The question is which pressure brings the volume per atom of ZrTi5 (P-6m2) to 17.7 Å³, with a tolerance of 0.1 Å³. It is answered with MACE-MPA-0 calculations in MACE. Results can be obtained for 0, 5, 10 and 20 GPa, and for no setting in between or beyond.

A first run at 0 GPa yields 18.3 Å³.

The next run uses 5 GPa and gives 17.6 Å³. It was chosen because the value so far is too high and pressure lowers the volume per atom.

The result lies close enough to the target of 17.7 Å³, so no further run is needed.

From interpolation between the calculated points, 17.7 Å³ corresponds to roughly 4.29 GPa.